For BaZrHfPbO6 (Pmmm), the strain along [010] under uniaxial stress giving a density of 8.04 g/cm³, within 0.01 g/cm³, was sought. The runs used MACE-MPA-0+D3(BJ) in MACE 0.3.16. Runs were available for -2, -1, 0, +1 and +2 %, and only for these.

The search began at -1 %, which gave 8.08 g/cm³. The value so far was too high. Because stretching a crystal usually lowers its density, the next run used 0 %, which gave 8.04 g/cm³. This was within the tolerance, and the search ended after two runs.